Calculations with PBE in SIESTA are used to find which of 12 crystals of two elements has a density of 6.5 g/cm³, within 0.3 g/cm³. They are made for one candidate at a time. The following table lists the known mean atomic mass of every candidate.

```
candidate,structure,mean atomic mass (u)
PtSn2,fluorite,144.2
InTe,rock salt,121.2
NbRh,P4/mmm,97.9
BeSe,zinc blende,44.0
CaC2,I4/mmm,21.4
InAs,wurtzite,94.9
SiO2,P6_322,20.0
InAs,zinc blende,94.9
VO2,P2_1/c,27.6
CuO,CsCl type,39.8
SnSe,Pnma,98.8
GaN,zinc blende,41.9
```

In earlier results for crystals of two elements, the crystals whose mean atomic mass is higher mostly have a density that is higher. This trend guides the choice. For VO2, the first candidate, the calculation gives a density of 4.9 g/cm³. Too low. Following the rule of thumb, we choose BeSe, whose mean atomic mass of 44.0 u is higher, and find 4.2 g/cm³. With BeSe the value moved the wrong way. The mean atomic mass guides the search, but it does not decide everything, and we carry on. Since the value is too low, the next candidate is InAs (wurtzite), with a higher mean atomic mass of 94.9 u. Its result is 5.1 g/cm³. The result lies below the target. We therefore turn to a crystal with a higher mean atomic mass, namely InTe (121.2 u), and obtain 6.3 g/cm³. This is the crystal we sought: InTe, with 6.3 g/cm³, found after four runs.